Worked example: finding the pressure at which SnO2 (P4_2/nmc) reaches a chosen band gap

In this exercise we ask at which pressure the band gap of SnO2 (P4_2/nmc) reaches 1.04 eV, within 0.02 eV. We answer it with PBEsol calculations in the unnamed code. Only the settings -2, -1, 0.3, 0.7, 1.5, 3, 5 and 10 GPa are open to us, so we work with these.

We start at -1 GPa. The result is 0.90 eV. The result falls short, and we do not yet know which way to move. Trying -2 GPa gives 0.87 eV. Drawing a straight line through the last two points, we expect the target near 3.67 GPa. We run the closest setting, 3 GPa, and get 1.03 eV. This meets the target of 1.04 eV within the tolerance, which took three runs in all.